## A target shear modulus among crystals that contain silicon

Aim: among 10 crystals that contain silicon, find one with a shear modulus of 209 GPa, within 5 GPa. Candidates are calculated one by one with PET-OMat-S in UPET 0.3.1. Earlier calculations give the volume per atom of each candidate:

| candidate | structure | volume per atom (Å³) |
|---|---|---|
| PdPt3Si4 | Cc | 15.3 |
| ScNbSi2 | Pmn2_1 | 16.6 |
| SiO2 | Pbcn | 7.9 |
| Si5Sn3 | R3m | 25.9 |
| YNbBe2Si2 | P-3m1 | 15.0 |
| Ba3SrSi8 | R32 | 25.3 |
| Ti2W2Si3Ge | Pm | 15.3 |
| Ti2NiPtSi2 | Pmn2_1 | 14.1 |
| VW3Si7Ge | Cm | 13.7 |
| ZnSiSbP | Pmm2 | 23.5 |

Earlier results for crystals that contain silicon show that a larger volume per atom mostly goes with a lower shear modulus, which guides the choice. The search starts with PdPt3Si4, which gives 63 GPa. The result is too low. Next comes SiO2, whose volume per atom is smaller (7.9 Å³). It gives 208 GPa. This crystal is the one the search was looking for.